Selecting from films that contain germanium on the basis of work function

Among 10 films that contain germanium, the aim is to find one with a work function of 6.074 eV, within 0.030 eV, by calculating the work function with rev-vdW-DF2 in CP2K for one candidate after another.

Values of the mean nearest-neighbour distance for all candidates are available from earlier calculations and appear below.

```
candidate	crystal structure	film	mean nearest-neighbour distance (Å)
Hf2Ge2SbAs(100)	–	8 Å, As at the surface	2.75
PtGe2(100)	–	12 Å, Ge at the surface	2.49
Pt2Ge3Pb(100)	–	12 Å, Pb at the surface	2.56
IrGe(001)	Pnma	6.3 Å	2.49
HfTaNbGe6(001)	–	14 Å, Hf at the surface	2.69
CuPt2Ge3(100)	–	12 Å, Cu at the surface	2.45
Cu4GeSb(001)	–	12 Å, Ge at the surface	2.58
Hf2Nb3W3Si6Ge4(100)	–	12 Å, Hf at the surface	2.66
MoSiGe(001)	–	8 Å, Ge at the surface	2.62
Ge3Pb3S2O10(010)	–	10 Å, S at the surface	2.03
```

The choice is guided by earlier results for films that contain germanium: in these, a larger mean nearest-neighbour distance mostly comes with a smaller work function. To begin with, PtGe2(100) is calculated and yields 4.897 eV. Next, because the value is too low, comes Ge3Pb3S2O10(010), whose mean nearest-neighbour distance of 2.03 Å is smaller. Its result is 6.063 eV. With 6.063 eV, Ge3Pb3S2O10(010) meets the target, after two runs.